The biaxial strain in the (0001) plane at which Bi2Se3 (R-3m) reaches the wanted band gap

Our aim was to tune the biaxial strain in the (0001) plane until the band gap of Bi2Se3 (R-3m) came within 0.01 eV of 0.51 eV. All runs were done in VASP with r2SCAN+rVV10. All crystal structures come from an earlier relaxation with PBE+D3(BJ). Our choice was restricted to the settings we could actually run, which were -2, -1, 0, +1 and +2 %.

The run at +2 % comes out at 0.27 eV. The value from the first run, at the extreme setting, was too low. With only one direction left to go, we moved on to 0 %. This run gave 0.39 eV.

A linear estimate based on the last two runs gives about -2.0 %. We ran -2 %, as close to that as possible, and obtained 0.51 eV. This is close enough to 0.51 eV, and we are done after three runs.